## Exercise: the pressure that gives GeSnO4 (Cmmm) a chosen mean nearest-neighbour distance

Find the pressure at which GeSnO4 (Cmmm) has a mean nearest-neighbour distance of 1.9339 Å, within 0.0010 Å. The runs use PBE in VASP. The search is restricted to 0, 2.5, 5 and 7.5 GPa, since no other settings can be run.

The first run, at 0 GPa, gives 1.9586 Å. The value is too high. We know that pressure usually brings the atoms closer together, so 2.5 GPa is the setting to try, and it yields 1.9501 Å. Drawing a straight line through the last two points puts the target near 7.3 GPa. We run the nearest setting, 7.5 GPa, and get 1.9346 Å. This matches 1.9339 Å within the tolerance, which ends the search.